For Al2SbP (P-4m2), the question is at which pressure the lattice thermal conductivity at 300 K reaches 27.46 W/(m K), within 0.20 W/(m K). Calculations with PBEsol in VASP 6.6.1 answer it one run at a time. It helps to keep in mind that the calculations cover just 0, 1, 2 and 4 GPa, and nothing beyond these settings.

The search opens at 2 GPa, with a result of 30.60 W/(m K). That is too high, and a single run does not show which way to move, so a second run is made at 4 GPa. It gives 27.37 W/(m K). With this, the target of 27.46 W/(m K) is met within the tolerance, and no further runs are needed.